### Finding the pressure that gives TaNbO5 (Pm) a chosen mean nearest-neighbour distance

At which pressure does the mean nearest-neighbour distance of TaNbO5 (Pm) reach 1.9099 Å, to within 0.0010 Å? We answer this with r2SCAN calculations in VASP. We can run the calculations at 0, 1.5, 3, 4.5 and 6 GPa, and at no other settings.

At 3 GPa, the first result is 1.9157 Å.

The current result is too high. We know that pressure usually brings the atoms closer together, so we move to 4.5 GPa, and the value there is 1.9106 Å.

The result lies within the tolerance, and the search is done after two runs.